At which biaxial strain in the (001) plane does the Fermi velocity of ScHf2Nb (Pmm2) come to 2.771 ×10⁵ m/s, within 0.010 ×10⁵ m/s? Runs with PBEsol in GPAW 26.7.0 were made to find out. The set of settings was fixed in advance at -3, -2, -1 and 0 %, so runs could be made at these values only.

The first run, at 0 %, gave 2.915 ×10⁵ m/s.

With the first run already at the end of the available settings and its result too high, only one side was left to search. The run at -2 % followed and gave 2.771 ×10⁵ m/s. The result fell within the tolerance, and no further runs were needed.